We want the mean nearest-neighbour distance of Ta2O5 (C2/c) to come to 1.890 Å, give or take 0.001 Å, by changing the biaxial strain in the (001) plane. Each run is a calculation with r2SCAN in VASP. Only the following settings are available for runs: -1.2, 0, +1.2 and +2.4 %.

We begin at 0 % and obtain 1.896 Å. Because stretching a crystal usually moves its atoms apart, a result that is too high points toward -1.2 %. Running at -1.2 %, we obtain 1.890 Å. Since this is within the tolerance, the search is finished after two runs.